The question here is which of 12 crystals of space group I4_1/amd has a mean nearest-neighbour distance of 2.236 Å, within 0.040 Å, where the mean nearest-neighbour distance is calculated with PET-MAD-S 1.6 in UPET 0.3.1 one candidate at a time.

Each candidate's mean atomic mass is known in advance, as shown in the following table.

| candidate | mean atomic mass (u) |
|---|---|
| Cu2S | 53.05 |
| NbWSi4 | 64.85 |
| ZrSiO4 | 30.55 |
| VW | 117.39 |
| Si | 28.09 |
| TiSnO4 | 38.43 |
| MgZnCl4 | 38.58 |
| NaScSe2 | 56.47 |
| NbAl | 59.94 |
| NbBO4 | 27.95 |
| InAgSe2 | 95.16 |
| In2S3 | 65.16 |

For crystals of space group I4_1/amd, earlier results suggest that the mean atomic mass and the mean nearest-neighbour distance mostly rise together, so those with a higher mean atomic mass tend to have a larger mean nearest-neighbour distance. This guides the choice.

The search begins with TiSnO4, at 1.839 Å. Because the result is too low, we choose NbWSi4 next, whose mean atomic mass of 64.85 u is higher. Its value is 2.639 Å. From a straight line through the previous two points, the target should correspond to a mean atomic mass near 51.54 u. Cu2S, with 53.05 u, is the closest candidate left and comes out at 2.238 Å. With this result the search is complete, as this crystal is the one we set out to find.